This search looks among 8 crystals that contain platinum for one whose elastic constant C11 equals 174.75 GPa, within 4.00 GPa. Candidates are calculated one after the other with SevenNet-0 in SevenNet 0.13.0. Earlier calculations provide the volume per atom for every candidate, as shown in the following table.

\begin{tabular}{lrr}
\hline
candidate & structure & volume per atom (Å³) \\
\hline
AlCuPt & P3m1 & 14.3 \\
Al2CuPtRu2 & P4mm & 13.6 \\
SrPt6B2 & P6/mmm & 17.3 \\
BePt2Si & Heusler & 13.0 \\
Co2Cu4PtRu & P4mm & 12.4 \\
Mn3Ni2PtSb3 & P3m1 & 18.3 \\
Ti5Pt5Si2Ge3 & R3m & 17.6 \\
AlCuAgPt & F-43m & 15.0 \\
\hline
\end{tabular}

The choice of candidates is guided by earlier results for crystals that contain platinum: there, a larger volume per atom mostly comes with a lower elastic constant C11.

1. The first candidate is Co2Cu4PtRu, with a calculated elastic constant C11 of 264.29 GPa.
2. Because the value is too high, the search turns to SrPt6B2, which has a larger volume per atom (17.3 Å³). The calculation gives 206.16 GPa.
3. The last result exceeds the target, so Mn3Ni2PtSb3 is calculated next, with a larger volume per atom of 18.3 Å³. It gives 133.76 GPa.
4. The last two results, joined by a straight line, meet the target at a volume per atom of about 17.7 Å³. Of the remaining crystals, Ti5Pt5Si2Ge3 (17.6 Å³) is closest. It gives 178.15 GPa.

This value matches 174.75 GPa within the tolerance, so this crystal is the one that was looked for.